### Searching crystals that contain niobium for a target density of states near the Fermi level

Among 13 crystals that contain niobium, we look for a density of states near the Fermi level of 1.495 states/eV per atom within 0.050 states/eV per atom, computing each candidate with PBEsol in Elk 10.4.9. Before these calculations, we relax the crystal structures with r2SCAN.

The mean atomic mass is already known for every candidate. The table lists it:

```
candidate,mean atomic mass (u)
Ta3Nb (Fm-3m),158.94
Nb2WCN2 (Pm),68.28
Nb2VN3 (R32),46.46
NbPt (CsCl type),143.99
Nb3Cu (Cmmm),85.57
NbO2 (I4_1/amd),41.63
NbMoN2 (P-3m1),54.22
NbTe (NiAs type),110.25
NbRu (CsCl type),96.99
NbGe (zinc blende),82.77
NbSi2 (I4/mmm),49.69
TaNbRu2 (P4/mmm),119.00
ScNbC2 (R-3m),40.47
```

The choice follows a trend seen in earlier results for crystals that contain niobium. Those with a higher mean atomic mass mostly also have a higher density of states near the Fermi level.

1. The search opens with ScNbC2. Its density of states near the Fermi level is 0.164 states/eV per atom.
2. Since the result is too low, we go to a higher mean atomic mass: NbPt, at 143.99 u, gives 1.513 states/eV per atom.

That is within the tolerance, so the search has found its crystal.